Our goal was an in-plane stress of 1.82 GPa, within 0.20 GPa, for SiGe (R-3m). The question was which biaxial strain in the (0001) plane gave this, and we found out by calculation with PBEsol in GPAW 26.7.0. We could only run calculations at -1, -0.5, +0.5 and +1 %, so we limited the search to these settings.

At -1 %, the first calculation gave -2.01 GPa.

At this point the value was too low. We knew that more stretching needs more tensile stress, so we chose -0.5 % as the next setting, on the side that this pointed to. It gave -0.99 GPa.

From the last two points, a straight line gave about +0.88 % for the target. The nearest available setting was +1 %. It gave 1.87 GPa.

That was close enough, and the search ended here.